The task is to determine the share of I replaced by Br that brings the Debye temperature of NaI (rock salt) to 161.3 K ± 3.0 K, by calculations with PBEsol in Quantum ESPRESSO. Results can be obtained at 0, 25, 50, 75 and 100 %, but not at intermediate settings.

The search begins at 75 %, which gives 196.3 K. The value is above the target, but the direction of change is not yet known. At 50 %, a second run gives 181.6 K.

The last two runs, joined by a straight line, meet the target near 15 %. Of the available settings, 25 % is closest. It gives 170.2 K. A linear estimate from the last two results puts the target near 5 %. The closest setting available, 0 %, gives 160.7 K. The target was 161.3 K. This result is within the tolerance, so no further run is needed.